To find which of 13 crystals that contain indium has a minimum direct gap of 3.0 eV within 0.1 eV, calculations with PBE0@PBE in GPAW 26.7.0 were carried out candidate by candidate. Prior to these calculations, the structures were relaxed with PBEsol.

Each candidate's mean atomic mass, known beforehand, is shown below.

```
candidate   structure  mean atomic mass (u)
Al3In2As5        Imm2                  68.5
InAgO2           R-3m                  63.7
Zn2In2O5     P6_3/mmc                  48.9
Ga2InAsP2        Imm2                  65.2
InP          wurtzite                  72.9
In2Se3           Imm2                  93.3
Al2InSbAs2      I-4m2                  73.4
Al3In2BN6          Cm                  33.8
AlGaIn2O6        Imm2                  42.2
In2Ge2O7        Fd-3m                  44.3
GaIn2N3            Cm                  56.9
AlInP2            R3m                  50.9
Ga5InN6          P3m1                  45.6
```

In the search, use was made of the tendency, seen in earlier results for crystals that contain indium, of a higher mean atomic mass to go mostly with a smaller minimum direct gap.

For Ga2InAsP2, the first candidate, the calculation gave 2.2 eV.

As the value fell short of the target, AlInP2, whose mean atomic mass is lower at 50.9 u, was calculated next and gave 3.0 eV.

This crystal is thus the one that was looked for, and no further candidates were calculated.